NbReSe2S2 (P-6m2): solving for the biaxial strain in the (0001) plane at a given mean nearest-neighbour distance

Find the biaxial strain in the (0001) plane for which the mean nearest-neighbour distance of NbReSe2S2 (P-6m2) is 2.55 Å, to within 0.01 Å. The mean nearest-neighbour distance comes from optB88-vdW calculations in CP2K. The available settings are -3, -1.5, 0, +1.5 and +3 %. There are no runs at any other setting.

First run, at −1.5 %: 2.51 Å. We know that stretching a crystal usually moves its atoms apart. With the current value too low, that points to 0 %, and the run there gives 2.52 Å. Draw a straight line through the last two points: it hits the target near +4.5 %. We take +3 %, the closest setting, and get 2.55 Å. That is within the tolerance, so the search stops here.